Matching a wanted minimum direct gap within crystals that contain lithium

I searched 10 crystals that contain lithium for a minimum direct gap of 1.58 eV, allowing 0.30 eV either way, calculating one candidate at a time with HSE06+D3(BJ) in VASP 6.6.1. All structures come from an earlier relaxation with PBEsol, and I used them as they were.

For all candidates the mean atomic mass was known beforehand, as listed here.

| candidate | mean atomic mass (u) |
|---|---|
| LiInTe2 (P3m1) | 94.2 |
| RbLiS (P4/nmm) | 41.5 |
| Li2O (antifluorite) | 10.0 |
| LiSbSe2 (P3m1) | 71.7 |
| LiBiCl6 (R-3) | 53.6 |
| LiCuO (I4/mmm) | 28.8 |
| LiSbTe2 (R-3m) | 96.0 |
| LiCl (rock salt) | 21.2 |
| LiZnSb (P6_3mc) | 64.7 |
| SrLi2CdSb2 (Pmc2_1) | 76.2 |

In my earlier results for crystals that contain lithium, those with a higher mean atomic mass mostly have a smaller minimum direct gap. I used this to guide the choice, but only within crystals that contain lithium.

First I calculated LiCl and got 8.00 eV. Too high. I picked LiSbTe2 next, with a higher mean atomic mass of 96.0 u, and obtained 1.07 eV. Following a straight line through the last two results leads to a mean atomic mass of about 90.5 u. I ran LiInTe2, the nearest remaining candidate at 94.2 u, and obtained 0.69 eV. Against the rule of thumb, LiInTe2 took the value further from the target. The mean atomic mass evidently does not decide everything, but I continued the search. Since the result was too low, the next candidate needed a lower mean atomic mass. I chose SrLi2CdSb2, with 76.2 u, and got 1.06 eV. From a linear estimate through the last two results, the target lies near a mean atomic mass of 50.9 u. The closest remaining candidate is LiBiCl6, at 53.6 u. It gave 1.78 eV. Since this result is within the tolerance, I stopped here. This is the crystal the search was for.